At what strain along [0001] under uniaxial stress does the volume per atom of Ta2W4Mo (R-3m) reach 16.26 Å³, to within 0.01 Å³? We answer this with calculations using PBEsol in VASP. Only the settings -2.4, -1.2, 0, +1.2 and +2.4 % are open to calculation, and no values in between can be tried.

At -2.4 %, the starting point, the result is 15.98 Å³. So far the value is too low. Physics gives a clear hint here: stretching a crystal usually gives it more volume. Following that hint, we move to -1.2 % and obtain 16.05 Å³.

A linear estimate from the last two runs puts the target near +2.4 %. The nearest setting we can use is +2.4 %, and it gives 16.26 Å³. That is close enough to the target of 16.26 Å³, so we stop.